Here the aim was an ionisation energy of 3.09 eV, within 0.09 eV, among 13 films with (11-20) faces. Each candidate was calculated in turn at the revPBE level in SIESTA. Prior to these calculations, all structures were relaxed with PBE.

Values of the band gap from earlier calculations are available for all candidates and are collected in the table below.

| candidate | crystal structure | film | band gap (eV) |
|---|---|---|---|
| Al4SbAsP2(11-20) | R3m | 4.1 Å | 1.970 |
| SiGe3(11-20) | P3m1 | 12.0 Å, H-capped | 1.075 |
| Ga2SbAs(11-20) | R3m | 8.5 Å | 0.931 |
| BaCd2BiSb(11-20) | P3m1 | 7.4 Å | 0.451 |
| YScInN3(11-20) | P3m1 | 5.0 Å | 0.480 |
| B2PN(11-20) | R3m | 8.7 Å | 0.309 |
| ScAlMgO4(11-20) | R3m | 8.2 Å | 3.833 |
| NaNbO2(11-20) | P6_3/mmc | 7.4 Å | 0.152 |
| Li2WGeO6(11-20) | R-3 | 7.6 Å | 1.923 |
| LaLuO3(11-20) | P3m1 | 3.8 Å | 3.375 |
| LiAlO2(11-20) | R-3m | 4.2 Å | 2.571 |
| CsRbI2(11-20) | R-3m | 13.5 Å | 3.711 |
| Al4InSb5(11-20) | R3m | 4.5 Å | 1.485 |

In earlier results for films with (11-20) faces, those with a larger band gap were mostly found to have a higher ionisation energy, and the candidates were selected accordingly.

We began with Ga2SbAs(11-20), whose ionisation energy comes out as 4.55 eV. With the value above the target, we turned to NaNbO2(11-20), whose band gap is smaller at 0.152 eV, giving 1.94 eV. Assuming a linear relation between the last two points, the target corresponds to a band gap of roughly 0.495 eV. Among the candidates left, YScInN3(11-20) is closest at 0.480 eV, and it yields 3.10 eV. This crystal is therefore the one sought, and the search ended after three runs.